Among 11 crystals of space group P-3m1, one with a transverse speed of sound within 0.1 km/s of 1.0 km/s is sought. Calculations with PBE in VASP are run for one candidate at a time. The table below lists the mean nearest-neighbour distance of each candidate, taken from earlier calculations.

| candidate | mean nearest-neighbour distance (Å) |
|---|---|
| ScAlInN3 | 2.20 |
| CaMg2Bi2 | 3.03 |
| Mg2GeO4 | 1.87 |
| ScGaAu2S4 | 2.36 |
| ScGaAu2O4 | 2.07 |
| ZnPtSn2 | 2.70 |
| GaIn2SbAs2 | 2.83 |
| LaIn2N3 | 2.44 |
| CsTlI2 | 3.69 |
| CdPb2Se3 | 3.00 |
| Mg3SO2 | 2.26 |

Among crystals of space group P-3m1, a larger mean nearest-neighbour distance has mostly gone with a lower transverse speed of sound in earlier results, and the search uses this as a guide.

1. Starting with CdPb2Se3, the calculation gives 1.6 km/s.
2. Since the value is above the target, a candidate with a larger mean nearest-neighbour distance is chosen: CaMg2Bi2, at 3.03 Å. Its result is 2.0 km/s.
3. This does not fit the rule of thumb: the result for CaMg2Bi2 is further from the target, showing that mean nearest-neighbour distance alone does not settle it. The search continues. With the result too high, CsTlI2 follows, having a larger mean nearest-neighbour distance of 3.69 Å. It gives 1.0 km/s.

That makes it the crystal sought, and the search stops after three runs.